Searching over the biaxial strain in the (0001) plane for a wanted minimum direct gap in Sn4Se3S5 (P3m1)

The question is at what biaxial strain in the (0001) plane the minimum direct gap of Sn4Se3S5 (P3m1) equals 0.665 eV, give or take 0.020 eV. Each run is a PBE+D3(BJ) calculation in CP2K 2026.2. The available settings are 0, +0.8, +1.6 and +2.4 %, and no others.

The search begins at 0 %, with a result of 0.866 eV. We started at the end of the range, and the result came out too high. That leaves settings on one side only. Next is +1.6 %, which gives 0.652 eV. Close enough to the target of 0.665 eV. The search ends after two runs. For exactly 0.665 eV, interpolation between the runs gives roughly +1.503 %.